Work function among films with (110) faces that contain tantalum

The question: which of 9 films with (110) faces that contain tantalum has a work function of 4.85 eV, within 0.03 eV? The work function is calculated with r2SCAN in VASP 6.6.1, for one candidate at a time.

We start from known values. Earlier calculations give the mean nearest-neighbour distance listed here for each candidate.

```
candidate       crystal structure                     film  mean nearest-neighbour distance (Å)
TaC(110)              zinc blende                   10.2 Å                                 2.04
TaP(110)                   I4_1md                    7.1 Å                                 2.45
Ta2Al3Ru5(110)                  –  11 Å, Ta at the surface                                 2.59
Ta(110)                       bcc                    7.0 Å                                 2.80
Ta2NbIr(110)              Heusler                    6.8 Å                                 2.72
TiTaRu2(110)               P4/mmm                    4.3 Å                                 2.56
MgTaN2(110)                P4/mmm                    4.4 Å                                 2.10
Ta2NbRu3(110)              P4/mmm                    6.4 Å                                 2.64
TiTaSi4(110)                 F222                    6.2 Å                                 2.44
```

Among films with (110) faces that contain tantalum, a larger mean nearest-neighbour distance mostly goes with a larger work function. We use this to choose the next candidate.

We begin with MgTaN2(110). It gives 2.26 eV.

The result is below the target. We move to Ta2NbIr(110), with a larger mean nearest-neighbour distance of 2.72 Å. Its result is 4.57 eV.

Drawing a straight line through the last two results suggests a mean nearest-neighbour distance of about 2.80 Å. Next is Ta(110), which comes nearest with 2.80 Å. It returns 4.86 eV.

That is the crystal we wanted. It took three runs.